Among 11 crystals that contain hafnium, which one has a formation energy close to -0.4092 eV/atom? We accept anything within 0.1000 eV/atom. Each run is a PBEsol calculation in Quantum ESPRESSO 7.5.

We start from what earlier calculations give us. That is the volume per atom of every candidate, listed below.

| candidate | structure | volume per atom (Å³) |
|---|---|---|
| Zr3Hf2N5 | R-3m | 11.6 |
| Hf2TiSnO8 | I-42m | 10.8 |
| Hf8C5 | R-3m | 14.9 |
| HfTi3Si4 | Pmc2_1 | 15.1 |
| ZrHfTiN3 | P3m1 | 10.8 |
| HfPbO3 | R3m | 14.2 |
| Zr3HfO8 | P-43m | 10.9 |
| Hf7TiC5 | Cm | 14.6 |
| HfOs | CsCl type | 16.8 |
| Hf4AlGa3 | Pmmm | 17.9 |
| HfCo | CsCl type | 15.1 |

We can lean on earlier results for crystals that contain hafnium. In those, the formation energy is mostly higher where the volume per atom is larger. So we pick candidates with that in mind.

First up is Hf2TiSnO8, which gives -2.9607 eV/atom. Below target. We go to HfOs, with its larger volume per atom of 16.8 Å³, and get -0.6721 eV/atom. A linear estimate from the last two points says the volume per atom should be about 17.5 Å³. The closest remaining candidate is Hf4AlGa3, with 17.9 Å³. Its result is -0.4209 eV/atom. That is close enough to the target. This crystal is the one, and it took three runs to find.